At which biaxial strain in the (0001) plane would the minimum direct gap of GaN (wurtzite) come to 2.82 eV, within 0.02 eV? This was determined by G0W0@PBEsol calculations in VASP 6.6.1. Before these calculations, the structures had been relaxed with PBEsol. The workflow allowed runs at -2, -1, 0, +1 and +2 % and at no other settings.

At 0 %, the first run gave 3.16 eV.

Being too high, the first result alone did not indicate which way to move. A second run at +2 % gave 2.83 eV.

This value was accepted as within the tolerance, which ended the search.